## Which of the crystals that contain boron has the wanted minimum direct gap

The target is a minimum direct gap of 3.4 eV, within 0.3 eV. There are 11 crystals that contain boron to choose from. Candidates are calculated one by one, using PBEsol in the unnamed plane-wave code. Each candidate's shortest interatomic distance comes from an earlier calculation. The table gathers these values.

| candidate | shortest distance (Å) |
|---|---|
| MgB2C2 (Pnnm) | 1.57 |
| BiB (zinc blende) | 2.36 |
| BAs (P4_2/mnm) | 2.04 |
| CsBH4 (F-43m) | 1.24 |
| BaZnBO3F (P-6) | 1.38 |
| B6As (R-3m) | 1.73 |
| BAs (zinc blende) | 2.06 |
| BN (zinc blende) | 1.56 |
| B2O3 (Cmc2_1) | 1.38 |
| BP (zinc blende) | 1.96 |
| Al3BC (P6_3/mmc) | 2.00 |

The choice is guided by earlier results. In crystals that contain boron, the shortest interatomic distance and the minimum direct gap mostly move in opposite directions. A larger shortest interatomic distance points to a smaller minimum direct gap.

1. BaZnBO3F is calculated first. The result is 4.3 eV.
2. This lies above the target. A larger shortest interatomic distance should help. BN is taken next, with a shortest interatomic distance of 1.56 Å. The result is 8.8 eV.
3. BN shows the limits of the guide. Its result is further from the target. The shortest interatomic distance does not explain everything. The search goes on. Since the value was above the target, BiB was tried next, with a larger shortest interatomic distance of 2.36 Å. The result was 0.5 eV.
4. A linear estimate from the last two results gives a shortest interatomic distance of about 2.08 Å. BAs (zinc blende) is nearest among those left. Its shortest interatomic distance is 2.06 Å, and it gives 3.2 eV.

This is the crystal we were looking for.